At which biaxial strain in the (001) plane does the mean nearest-neighbour distance of Li3Ag3Sn2 (Pmm2) reach 2.7950 Å, within 0.0030 Å? SevenNet-0 calculations in SevenNet answer this. The entries for this crystal cover -4.5, -3, -1.5 and 0 % and no other settings.

A first calculation at -1.5 % yields 2.8431 Å. The last result is too high. As stretching a crystal usually moves its atoms apart, the next candidate is -3 %, whose run gives 2.8174 Å. Drawing a straight line through the last two runs puts the target near -4.3 %. The closest available setting is -4.5 %, which gives 2.7960 Å. This value is close enough to 2.7950 Å, so no further runs are needed. Total: three runs.